We sought, among 14 films that contain iridium, a crystal with a density of states near the Fermi level of 0.327 states/eV per atom to within 0.030 states/eV per atom. Candidates were calculated one after another with PBEsol using VASP. As a starting point, the table below lists the mean nearest-neighbour distance of each candidate as obtained in earlier calculations.

```
candidate       crystal structure                     film  mean nearest-neighbour distance (Å)
IrSn(10-10)             NiAs type                    6.9 Å                                 2.62
IrRu(110)                  P4/mmm                   11.4 Å                                 2.61
NiIrSiGe(110)                Pmm2                    6.8 Å                                 2.38
PtIr4(110)                   I4/m                    4.3 Å                                 2.59
IrMo(001)                    Pmma                   19.2 Å                                 2.69
Al3Pt2Ir5(110)                  –  11 Å, Pt at the surface                                 2.54
IrWO5(010)                   Amm2                    9.8 Å                                 1.88
Cs2IrCl6(111)               Fm-3m                   17.5 Å                                 2.60
Ni3IrSi4(001)                   –  11 Å, Ir at the surface                                 2.28
PtIrSi2(010)               P2_1/m                    3.5 Å                                 2.35
NiIrSi2(110)                 Pmm2                    8.9 Å                                 2.33
IrTe2(010)                   C2/m                    8.0 Å                                 2.54
PtIrSiGe(010)              P2_1/m                    7.2 Å                                 2.38
TaIrSi(010)                  Pnma                    5.7 Å                                 2.43
```

Among films that contain iridium, a larger mean nearest-neighbour distance has mostly been found together with a higher density of states near the Fermi level in earlier results, and the selection of candidates was guided accordingly. The search started with NiIrSiGe(110), whose density of states near the Fermi level comes out as 0.433 states/eV per atom. Since the result is too high, NiIrSi2(110), whose mean nearest-neighbour distance is smaller at 2.33 Å, was calculated next, giving 0.321 states/eV per atom. The result lies within the tolerance, and this crystal is therefore the one sought.